Which of these 14 crystals of space group Cm has a shear modulus of 129.5 GPa? We accept anything within 2.0 GPa and check candidates one by one with SevenNet-l3i5 calculations in SevenNet 0.13.0.

Each candidate's volume per atom is already known from earlier calculations, and the table collects them:

<table>
<tr><th>candidate</th><th>volume per atom (Å³)</th></tr>
<tr><td>ZrHfTi2Si8</td><td>15.420</td></tr>
<tr><td>Cd2FeAgTe4</td><td>33.679</td></tr>
<tr><td>Si4Ge5Sn</td><td>23.158</td></tr>
<tr><td>CoNiRu2</td><td>12.333</td></tr>
<tr><td>NaLiY2Se4</td><td>24.701</td></tr>
<tr><td>ZrHf6TiN8</td><td>11.576</td></tr>
<tr><td>Zn4TeSeS2</td><td>23.409</td></tr>
<tr><td>Lu2AlGaO6</td><td>12.030</td></tr>
<tr><td>Si7Ge2Sn2C</td><td>21.033</td></tr>
<tr><td>Sc2HfSiO7</td><td>13.336</td></tr>
<tr><td>Ga2Pt3Sn2</td><td>19.593</td></tr>
<tr><td>MgZn6CdO8</td><td>12.913</td></tr>
<tr><td>Ga2InAsP2</td><td>23.550</td></tr>
<tr><td>Cr5Te5S3</td><td>22.756</td></tr>
</table>

Earlier results for crystals of space group Cm show that those with a larger volume per atom mostly have a lower shear modulus, and we use this to guide the choice. The first candidate is Ga2InAsP2, which gives 35.4 GPa. This is below the target. The next crystal is ZrHf6TiN8, whose volume per atom of 11.576 Å³ is smaller. It gives 129.7 GPa. That settles it: this is the crystal we were looking for, found after two runs.